For CdCl2 (R-3m), the biaxial strain in the (0001) plane is sought at which the mean nearest-neighbour distance comes to 2.6363 Å (within 0.0010 Å). The runs use r2SCAN+D3(BJ) in VASP. The accessible settings are limited to -1.5, -0.75, 0, +0.75 and +1.5 %.

First run: 0 %, giving 2.6420 Å.
−0.75 % is chosen next, because the value is too high and stretching a crystal usually moves its atoms apart. It gives 2.6366 Å.
With 2.6366 Å, the setting −0.75 % meets the target of 2.6363 Å.